### Screening crystals of space group Cm that contain selenium by band gap

The target was a band gap of 0.58 eV, within 0.02 eV, among 11 crystals of space group Cm that contain selenium. Calculations used PBE in GPAW 26.7.0, one candidate at a time.

Earlier calculations had already given the formation energy for every candidate. These values are shown in the table.

```
candidate    formation energy (eV/atom)
Ga4Se2SI                        −0.3422
Na2Pt4Se3S3                     −0.5897
SnPb2SeS2                       −0.5036
ScInSe3                         −1.0490
Ag2As2Se3S3                     −0.0020
Cd6Te3Se2S                      −0.5258
Sn2Bi2Se5                       −0.3694
LiPSe2                          −0.4991
Cs4Te5Se                        −0.7556
KNaAg2Se2                       −0.6250
ZnFeSeS                         −0.4243
```

The search drew on earlier results for crystals of space group Cm that contain selenium, in which a higher formation energy mostly coincided with a smaller band gap. The first candidate was Ag2As2Se3S3, with a calculated band gap of 0.00 eV. Too low. A lower formation energy was sought, and Cd6Te3Se2S, at −0.5258 eV/atom, gave 0.30 eV. From the last two points, a straight line gave about −1.0147 eV/atom for the formation energy at the target. ScInSe3, with −1.0490 eV/atom, was nearest among those left and gave 0.57 eV. Target met by ScInSe3: 0.57 eV, after three runs.